This search concerned the thickness of a film with (010) faces needed for NbWMo (Fmm2) to reach a density of states near the Fermi level of 1.019 states/eV per atom, within 0.010 states/eV per atom. The density of states near the Fermi level was calculated with PBEsol, using VASP. Runs could be performed only at 4.5, 6.8, 9 and 11.3 Å.

At 11.3 Å, the first run gave 0.714 states/eV per atom.

Since the first run was at the limit of the range and gave too low a value, every remaining candidate lay on one side of it. The following run used 9 Å and returned 0.753 states/eV per atom.

That step moved towards the target without reaching it, and a run further on, at 4.5 Å, gave 1.046 states/eV per atom.

The results at 4.5 Å and 9 Å bracketed the target, and a run at 6.8 Å, between them, gave 1.021 states/eV per atom.

This was within the tolerance, and the search ended there.